Maximum zone-centre phonon frequency without LO shift among crystals of space group I-4

The question was which of 11 crystals of space group I-4 had a maximum zone-centre phonon frequency without LO shift of 213 cm⁻¹, within 20 cm⁻¹. The maximum zone-centre phonon frequency without LO shift was calculated for one candidate at a time with PET-OMAD-S in UPET 0.3.1. Below, each candidate is listed with its mean nearest-neighbour distance, taken from earlier calculations.

| candidate | mean nearest-neighbour distance (Å) |
|---|---|
| ZnGa2S4 | 2.29 |
| GaCu2BTe4 | 2.40 |
| AlGa4P5 | 2.36 |
| GeSnSe4 | 2.40 |
| VBi2SbO8 | 1.91 |
| ZrSiGe2N4 | 1.93 |
| ZnAu2GeTe4 | 2.66 |
| KLi3H8N4 | 1.34 |
| NaGaSnS4 | 2.37 |
| Li2AlGaSe4 | 2.43 |
| AlGaAu2Se4 | 2.46 |

Earlier results for crystals of space group I-4 showed that those with a larger mean nearest-neighbour distance mostly had a lower maximum zone-centre phonon frequency without LO shift, and this guided the choice of candidates.

The search began with ZnGa2S4, which gave 359 cm⁻¹. Since the value exceeded the target, the next candidate was NaGaSnS4, with a larger mean nearest-neighbour distance of 2.37 Å. Its result was 359 cm⁻¹. Too high. The search moved to a larger mean nearest-neighbour distance and chose Li2AlGaSe4, at 2.43 Å, which gave 359 cm⁻¹. The result was too high, so a crystal with a larger mean nearest-neighbour distance was taken next: AlGaAu2Se4, whose mean nearest-neighbour distance is 2.46 Å. It gave 328 cm⁻¹. The value lay above the target, so ZnAu2GeTe4, with a larger mean nearest-neighbour distance (2.66 Å), followed. It gave 202 cm⁻¹. The search ended here, since this was the crystal that had been sought.